The target is a volume per atom of 12.000 Å³ for HfTi3O8 (Immm), with a tolerance of 0.090 Å³. The setting to be varied is the share of Ti replaced by Sn. All runs use r2SCAN in VASP. Only the settings 0, 33.3, 66.7 and 100 % can be computed. Values between them are not available.

We begin at 66.7 %. The result is 11.811 Å³.
The value is below the target. The direction to move is not yet known, so we try 33.3 %. The result is 11.385 Å³.
The value moved away from the target. We therefore turn to 100 %, on the opposite side. The result is 12.236 Å³.
The target of 12.000 Å³ falls between the results of 66.7 % and 100 %, which are adjacent settings. Both miss the tolerance. We therefore report 66.7 % as the closest, with 11.811 Å³. A linear estimate gives about 82 % for the target.

The following table summarises the runs. The order is that in which they were carried out.

| share replaced (%) | volume per atom (Å³) |
|---|---|
| 66.7 | 11.811 |
| 33.3 | 11.385 |
| 100 | 12.236 |